**The pressure at which MgO (rock salt) reaches a target volume per atom**

Calculations with rigid-ion Morse in LAMMPS were used to find the pressure at which MgO (rock salt) has a volume per atom of 9.218 Å³, within 0.020 Å³. Only the settings 0, 3, 6 and 9 GPa can be computed.

The first run, at 0 GPa, gave 9.530 Å³. So far the result is too high. It is known that pressure lowers the volume per atom. The search therefore moves to 6 GPa. There the value is 9.222 Å³. This lies within the tolerance of the target value. No further runs are needed.